In this protocol the band gap of 9 crystals that contain indium is calculated one crystal after the other with PBE in SIESTA 5.4.2 until one of them reaches 3.793 eV within 0.030 eV. The geometries entering the calculations had been obtained earlier by relaxation with r2SCAN.

The table below gives the known mean atomic mass of all candidates.

| candidate | mean atomic mass (u) |
|---|---|
| In2SbN (R3m) | 91 |
| In2CdGeO6 (P-6m2) | 51 |
| YInN2 (P2_1/m) | 58 |
| In5Bi2AsP2 (Cm) | 113 |
| AlGa3In2As6 (Cm) | 76 |
| InCuSeS (Cc) | 72 |
| Ga5In2As7 (Cm) | 79 |
| Y2AlInO6 (R3) | 42 |
| InAlN2 (P3m1) | 42 |

Since earlier results for crystals that contain indium show a smaller band gap mostly accompanying a higher mean atomic mass, this relation serves as a guide in the search.

1. The search starts with InCuSeS, whose band gap is calculated to be 0.147 eV.
2. To raise the value toward the target, a crystal with a lower mean atomic mass is chosen next: Y2AlInO6, at 42 u, which gives 3.805 eV.

The crystal therefore matches the target within the tolerance and is the one the search was looking for.